Using PBEsol in VASP, we search for the biaxial strain in the (001) plane that gives CoCuSi2 (Pmc2_1) a density of 6.155 g/cm³, within a tolerance of 0.010 g/cm³. Calculations can be done at -1, 0, +1 and +2 % and at no other settings.

A first run at +1 % comes out at 6.022 g/cm³. So far the result is too low. We know that stretching a crystal usually lowers its density. That points us to 0 %, and this run gives 6.088 g/cm³. Drawing a straight line through the last two results, we expect the target at about -1.0 %. At -1 %, the nearest setting we can use, the result is 6.159 g/cm³. With 6.159 g/cm³ at -1 %, we have reached the target of 6.155 g/cm³ after three runs.

Putting it all together, the runs appear below in the sequence they were carried out.

```
strain (%)  density (g/cm³)
1                     6.022
0                     6.088
-1                    6.159
```